## Ru (hcp): choice of uniaxial strain along x for a target pressure

This entry looks for the uniaxial strain along x at which Ru (hcp) has a pressure of 3.4 GPa, within 0.5 GPa. The runs use r2SCAN in the unnamed code. No setting other than -3, -2.5, -2, -1.5, -1 and −0.5 % is open for a run.

The first calculation is done at −1.5 %. It gives 5.2 GPa.

A value that is too high calls for a change of setting. It is known that stretching a crystal lowers the pressure in it. This points to −1 %. With −1 %, the value is 3.4 GPa. This is within the tolerance of the target. The search ends.